## Finding the strain along [1-100] under uniaxial stress that gives WS2 (P6_3/mmc) a chosen band gap

For WS2 (P6_3/mmc), we look for the strain along [1-100] under uniaxial stress that gives a band gap of 1.365 eV, to within 0.005 eV. Each run is an HSE06 calculation in the unnamed code. The crystal structures used here had been relaxed beforehand with PBE+D3(BJ). The choice is restricted to 0, +1.5, +3 and +4.5 %, since these are the only settings at which a run can be made.

We begin at 0 % and obtain 1.394 eV.

An extreme setting was used first, and it produced a value above what we want. The search can only go one way from there. The next run, with +1.5 %, gives 1.377 eV.

By a straight-line estimate from the two latest runs, we need about +2.6 %. The closest setting is +3 %, which gives 1.365 eV.

This meets the tolerance, and no further runs are needed.